### Searching films that contain aluminium for a given band gap

There are 10 films that contain aluminium to choose from. We look for one with a band gap of 1.296 eV, within 0.050 eV, calculating one candidate at a time with PBEsol in VASP. The table below lists the mean nearest-neighbour distance of each candidate, as known from earlier calculations.

| candidate | crystal structure | film | mean nearest-neighbour distance (Å) |
|---|---|---|---|
| Al3InO6(100) | – | 12 Å, In at the surface | 1.80 |
| Al3Pt2Ir5(110) | – | 11 Å, Pt at the surface | 2.54 |
| Al4RuMo(100) | Cmmm | 9.0 Å | 2.60 |
| SrAl4(100) | – | 9 Å, Sr at the surface | 2.79 |
| Al2GaInP4(010) | Cm | 7.9 Å | 2.36 |
| Al2CuAg(110) | P4mm | 4.0 Å | 2.60 |
| Al4SbAs2P(010) | Cm | 8.1 Å | 2.42 |
| Al5SbAs4(100) | I-4m2 | 8.2 Å | 2.46 |
| HfAlNi(10-10) | P-62m | 17.7 Å | 2.52 |
| InAlSb2(110) | I-42d | 9.0 Å | 2.70 |

Among films that contain aluminium, a larger mean nearest-neighbour distance has in earlier results mostly gone together with a smaller band gap. The search draws on this tendency. The first candidate is Al3InO6(100). Its band gap comes out as 3.120 eV. This is too high, so a crystal with a larger mean nearest-neighbour distance comes next. It is Al2GaInP4(010), with a mean nearest-neighbour distance of 2.36 Å, and it gives 1.294 eV. The result falls within the tolerance around the target. This crystal is therefore the one looked for, found after two runs.